There are 10 candidates, all crystals with the Heusler structure. The goal is a mean nearest-neighbour distance of 2.53 Å, with a tolerance of 0.03 Å. Calculations use r2SCAN in VASP 6.6.1, one crystal at a time.

The mean atomic mass of all candidates is already at hand:

| candidate | mean atomic mass (u) |
|---|---|
| Dy2NiIr | 144 |
| LiCu2Si | 41 |
| VGaNi2 | 60 |
| Ni2AgSi | 63 |
| MgNi2Sn | 65 |
| ZrRh2Sn | 104 |
| LiNdHg2 | 138 |
| LiSmHg2 | 140 |
| NbAlNi2 | 59 |
| LiAg2Pb | 107 |

Earlier results cover crystals with the Heusler structure. In these, the mean nearest-neighbour distance is mostly larger where the mean atomic mass is higher. The search uses this as a guide.

The search starts with ZrRh2Sn. The result is 2.81 Å. The result exceeds the target. So the search moves to a lower mean atomic mass, picking Ni2AgSi (63 u). The result is 2.52 Å. The result matches 2.53 Å. This crystal is the answer.